Finding the biaxial strain in the (001) plane at which AlGa2InPN3 (Pm) reaches a target volume per atom

At which biaxial strain in the (001) plane does the volume per atom of AlGa2InPN3 (Pm) come to 14.43 Å³, within 0.03 Å³? Calculations with PBE, run in the unnamed plane-wave code, are used to settle this. The available settings are -3, -2, -1 and 0 %, and runs at any other setting are not possible.

A first calculation at -3 % yields 14.07 Å³. The latest result is too low. The next setting is taken from the side indicated by the fact that stretching a crystal usually gives it more volume, so the search proceeds to -2 %, where the value is 14.25 Å³.

A straight line through the last two runs reaches the target at about -1.0 %. The nearest available setting is -1 %, which gives 14.43 Å³. With this, the target of 14.43 Å³ is met within the tolerance, and no further runs are needed.

The table below lists every run described above, in the order in which it was made.

| strain (%) | volume per atom (Å³) |
|---|---|
| -3 | 14.07 |
| -2 | 14.25 |
| -1 | 14.43 |